A mean nearest-neighbour distance of 1.9078 Å, within 0.0010 Å, was sought for MgZnW2O8 (P2) by varying the pressure. All runs were performed with MACE-MPA-0 in MACE. No settings other than 0, 4, 8 and 12 GPa can be used in the calculations.

The calculation at 12 GPa, the first of the series, gave 1.8931 Å. The result up to this point was too low. This, together with the fact that pressure usually brings the atoms closer together, led to 4 GPa being calculated next, and 1.9084 Å was obtained.

This meets the target of 1.9078 Å: at 4 GPa, 1.9084 Å is obtained. The search required two runs. Interpolation between the runs places exactly 1.9078 Å at about 4.31 GPa.